The task is to find the biaxial strain in the (0001) plane at which MoP (WC type) has a volume per atom of 14.33 Å³, to within 0.01 Å³. Calculations with CHGNet 0.3.0, run in the chgnet package, are used for this. For this question, the available settings are -2.25, -1.5, -0.75 and 0 % only.

The search starts at -0.75 %. The result there is 14.51 Å³. So far the value is too high. It is known that stretching a crystal usually gives it more volume. The search therefore moves to -1.5 %, with the result 14.42 Å³.

A straight line through the last two runs reaches the target at about -2.25 %. The nearest available setting is -2.25 %, which gives 14.33 Å³. This agrees with the target of 14.33 Å³ to within the tolerance, which ends the search after three runs.